We want to find, among 12 crystals that contain magnesium, a crystal with a maximum zone-centre phonon frequency without LO shift of 338.7 cm⁻¹, allowing 20.0 cm⁻¹ either way. The maximum zone-centre phonon frequency without LO shift is calculated one candidate after another with MACE-MPA-0+D3(BJ) in MACE 0.3.16. The table below lists, for each candidate, the mean nearest-neighbour distance obtained in earlier calculations.

```
candidate   structure  mean nearest-neighbour distance (Å)
MgZnCdO3         P3m1                                 2.01
Li2Mg2CO          R3m                                 2.15
MgZnAl4O8       F-43m                                 1.93
Mg4NbAlO8         I-4                                 1.86
MgZn2CdO4        Amm2                                 2.00
MgSiO3           Ibam                                 1.69
MgO            P6_3mc                                 1.97
MgZn2CdS4          Pm                                 2.37
MgGeO3           Pnma                                 1.93
MgHf2ZnO6          R3                                 2.04
MgZnSe2        P6_3mc                                 2.49
MgZn2CdTe4         Pm                                 2.69
```

Earlier results for crystals that contain magnesium show that mean nearest-neighbour distance and maximum zone-centre phonon frequency without LO shift mostly move in opposite directions, so that a larger mean nearest-neighbour distance tends to go with a smaller value of maximum zone-centre phonon frequency without LO shift. We use this to guide the choice among the candidates.

The search opens with MgO, whose maximum zone-centre phonon frequency without LO shift is 630.0 cm⁻¹. This is too high, so we turn to a crystal with a larger mean nearest-neighbour distance: MgZnSe2, whose mean nearest-neighbour distance is 2.49 Å. It gives 327.7 cm⁻¹. With this result the search ends, since the crystal matches the target of 338.7 cm⁻¹.